Screening of crystals of three elements for a specified minimum direct gap

Which of 13 crystals of three elements has a minimum direct gap of 1.430 eV, within 0.100 eV? Candidates are calculated one by one, using r2SCAN in GPAW 26.7.0.

Previous calculations provide the mean nearest-neighbour distance for each candidate, as follows.

\begin{tabular}{lrr}
\hline
candidate & structure & mean nearest-neighbour distance (Å) \\
\hline
Na2TeO3 & Pma2 & 2.012 \\
Hf2SN2 & P-3m1 & 2.253 \\
NaZnP & half-Heusler & 2.632 \\
K5AgSe3 & P-62m & 2.983 \\
Be2SeS & P-4m2 & 2.157 \\
AlInAs2 & P3m1 & 2.505 \\
Lu3C2I & P-3m1 & 2.536 \\
TiPtGe & half-Heusler & 2.575 \\
GaAl3As4 & P-43m & 2.460 \\
CaGe6N8 & Imm2 & 1.870 \\
NaZnAs & P4/nmm & 2.732 \\
Sr2In2O5 & Ima2 & 2.165 \\
GaIn3Te4 & I422 & 3.010 \\
\hline
\end{tabular}

The selection draws on earlier results for crystals of three elements, in which a larger mean nearest-neighbour distance has mostly been accompanied by a smaller minimum direct gap.

1. The first calculation, for Be2SeS, yields 3.221 eV.
2. Being too high, this points towards a larger mean nearest-neighbour distance. The candidate NaZnP, with a mean nearest-neighbour distance of 2.632 Å, gives 1.060 eV.
3. The last two results, joined by a straight line, point to a mean nearest-neighbour distance of about 2.551 Å. Lu3C2I, with 2.536 Å, is the closest remaining candidate and gives 0.699 eV.
4. The result for Lu3C2I does not follow the trend with mean nearest-neighbour distance, so the mean nearest-neighbour distance is clearly not all that counts. Next comes Sr2In2O5, chosen for its smaller mean nearest-neighbour distance of 2.165 Å because the last result was too low, and it yields 1.440 eV.

This is the crystal sought, and the search ends after four runs.